# Selecting one of the films with (10-10) faces by its ionisation energy

To find which of 9 films with (10-10) faces has an ionisation energy of 4.321 eV within 0.090 eV, I calculated the candidates one by one with PBEsol in VASP 6.6.1. Earlier calculations provide the band gap for each candidate, as listed in the following table.

| candidate | crystal structure | film | band gap (eV) |
|---|---|---|---|
| Sn(10-10) | P6_3/mmc | 11.9 Å, H-capped | 0.21 |
| MgO(10-10) | wurtzite | 11.4 Å | 2.86 |
| SiC(10-10) | wurtzite | 8.0 Å, H-capped | 2.81 |
| SiGe2Sn(10-10) | P6_3mc | 3.6 Å, H-capped | 1.15 |
| ScAl2InO6(10-10) | P-3m1 | 11.2 Å | 1.89 |
| Li3N(10-10) | P6/mmm | 15.6 Å | 0.92 |
| Cs2ScCoBr6(10-10) | P-3m1 | 6.6 Å | 0.94 |
| Zn3Te2S(10-10) | – | 11 Å, S at the surface | 1.35 |
| NaLi2H3(10-10) | P-3m1 | 5.3 Å | 2.50 |

In earlier results for films with (10-10) faces, the ones whose band gap is larger mostly have an ionisation energy that is higher. This trend, which I apply only within films with (10-10) faces, guided the choice.

The ionisation energy of Zn3Te2S(10-10), the first candidate, is 5.427 eV.

Since the result exceeds the target, the next candidate has a smaller band gap. I took Li3N(10-10) (0.92 eV) and obtained 2.796 eV.

A straight line through the last two results puts the target at a band gap of about 1.17 eV. Of the remaining candidates, SiGe2Sn(10-10) comes nearest (1.15 eV), and it gives 4.803 eV.

Drawing a straight line through the two most recent results gives a band gap of roughly 1.09 eV. I therefore calculated Cs2ScCoBr6(10-10) (0.94 eV), the nearest candidate left, and obtained 3.269 eV.

The closest value I obtained was 4.803 eV, for SiGe2Sn(10-10). Taken together with the rule used to guide the search, the results so far place the band gap of the wanted crystal between 0.94 eV and 1.15 eV. Because none of the remaining untried candidates lies in that window, the search ends here without a match.